The density of TaNbN2 (P-3m1) is to reach 11.714 g/cm³, within 0.020 g/cm³, by choice of the biaxial strain in the (11-20) plane. Runs use PBEsol in GPAW. Calculations can be run at -0.75, 0, +0.75 and +1.5 % only.

First run at 0 %: 11.825 g/cm³. The value so far is too high. Since stretching a crystal usually lowers its density, the next run uses +0.75 %, which gives 11.721 g/cm³. The result is within the tolerance, and the search stops.